# Tuning the mean nearest-neighbour distance of BN (wurtzite) by strain along [1-100] under uniaxial stress

For BN (wurtzite), at which strain along [1-100] under uniaxial stress does the mean nearest-neighbour distance come to 1.553 Å within 0.001 Å? This is settled by GFN1-xTB calculations in tblite 0.8.0. Worth bearing in mind that runs are limited to -2.4, -1.2, 0, +1.2 and +2.4 %.

At 0 % the calculation returns 1.564 Å. Because stretching a crystal usually moves its atoms apart, and the current value is too high, -1.2 % is the setting to try next. It gives 1.553 Å. That meets the target: -1.2 %, with 1.553 Å, after two runs in all.